Which of 9 crystals of space group P2_1/m has a density of 9.837 g/cm³, within 0.400 g/cm³? I calculate the density candidate by candidate with PBEsol in VASP. Known beforehand is the mean atomic mass of each candidate, as listed here:

| candidate | mean atomic mass (u) |
|---|---|
| NiPdGe2 | 77.59 |
| Si3Ge | 39.22 |
| Si2GeSn | 61.88 |
| CdPbO2 | 87.90 |
| MgZnCdO3 | 41.68 |
| NbMo | 94.43 |
| TiPt | 121.47 |
| LaScO3 | 46.37 |
| TaW | 182.39 |

I guide the choice by a trend seen in earlier results for crystals of space group P2_1/m: those with a higher mean atomic mass mostly have a higher density.

For the first candidate, NiPdGe2, the result is 8.877 g/cm³.

The value is below the target. I move to CdPbO2, whose mean atomic mass is higher (87.90 u), and obtain 7.713 g/cm³.

With CdPbO2, the value moved away from the target. This shows that the mean atomic mass is not the only thing that counts. I continue. With the result below the target, I go to a higher mean atomic mass and calculate TiPt (121.47 u). It gives 13.343 g/cm³.

Linear estimate from the last two results: the target at a mean atomic mass near 100.56 u. The closest remaining candidate is NbMo, with 94.43 u, and it yields 9.632 g/cm³.

That matches the target of 9.837 g/cm³ within the tolerance, and I stop after four runs.